## Picking from crystals of four elements a crystal with the right formation energy

The question was which of 13 crystals of four elements has a formation energy of -1.584 eV/atom, to within 0.080 eV/atom. I calculated the formation energy for one candidate at a time with LDA in SIESTA.

For each candidate, the mean nearest-neighbour distance is known from earlier work, and I've listed it below.

| candidate | mean nearest-neighbour distance (Å) |
|---|---|
| Sr2TiIrO6 (P4/mmm) | 2.09 |
| ScAl2GaN4 (Cm) | 1.91 |
| Ga2Sb3AsN4 (Imm2) | 2.10 |
| KNaLi2Te2 (Pmma) | 2.94 |
| ZnCd2HgS4 (Pc) | 2.41 |
| Al4Ni2AgIr (P4/mmm) | 2.54 |
| Ti2Ta2CN3 (Cm) | 2.04 |
| MgCdSn2O6 (R3) | 2.06 |
| ReWSeS3 (P3m1) | 2.41 |
| MgZnSbI (P3m1) | 2.64 |
| Ti3Cu5IrW (Amm2) | 2.54 |
| Y2GaInN4 (P2/m) | 2.28 |
| ScAl6GaN8 (P1) | 1.89 |

I chose candidates with one trend in mind: in earlier results for crystals of four elements, those with a larger mean nearest-neighbour distance tend to have a higher formation energy.

The search began with Al4Ni2AgIr, giving -0.570 eV/atom.

That is too high, so the next candidate had a smaller mean nearest-neighbour distance: Ga2Sb3AsN4, at 2.10 Å. It gave -0.071 eV/atom.

The value for Ga2Sb3AsN4 moved away from the target rather than towards it, a sign that the mean nearest-neighbour distance alone doesn't decide things. Since the result is above the target, I picked ScAl6GaN8, whose mean nearest-neighbour distance is smaller, at 1.89 Å. It came out at -1.794 eV/atom.

A linear estimate based on the last two runs points to a mean nearest-neighbour distance of about 1.92 Å, so I took ScAl2GaN4, whose mean nearest-neighbour distance of 1.91 Å is the nearest remaining. It gave -1.718 eV/atom.

Since the result is below the target, I picked Ti2Ta2CN3, whose mean nearest-neighbour distance is larger, at 2.04 Å. It came out at -1.576 eV/atom.

This crystal fits the target, so no further candidates needed checking.